## Locating a crystal with a specified elastic constant C11 among crystals of four elements

Among 11 crystals of four elements, we look for one whose elastic constant C11 lies within 10 GPa of 160 GPa. The calculations use the unnamed code at the PBE level, one candidate at a time.

Values of formation energy from earlier calculations are available for all candidates:

| candidate | structure | formation energy (eV/atom) |
|---|---|---|
| CsLiCrO4 | F-43m | -2.09 |
| Y2ScBN4 | I4/mmm | -0.63 |
| Li2CdSiTe4 | I-4 | -0.53 |
| AlGaIn2Sb4 | P3m1 | -0.12 |
| BaSnSeO2 | P4/mmm | -1.44 |
| Mg2ZrSiO6 | R3 | -2.84 |
| Cs2NaMoF6 | Fm-3m | -2.64 |
| Sr3LiNbO6 | R-3c | -2.76 |
| Ca2ZrTiO6 | P4/mmm | -3.08 |
| KBa4Sb3O | I4/mcm | -1.35 |
| ScAlIn2O6 | P-6m2 | -2.34 |

Among crystals of four elements, a higher formation energy has mostly gone with a lower elastic constant C11 in earlier results. The search uses this to decide which candidate to try.

The search starts with ScAlIn2O6. Its elastic constant C11 comes out at 256 GPa.

Too high. The next choice is BaSnSeO2, whose formation energy of -1.44 eV/atom is higher, and it yields 158 GPa.

As this falls within the tolerance, the search ends with this crystal after two runs.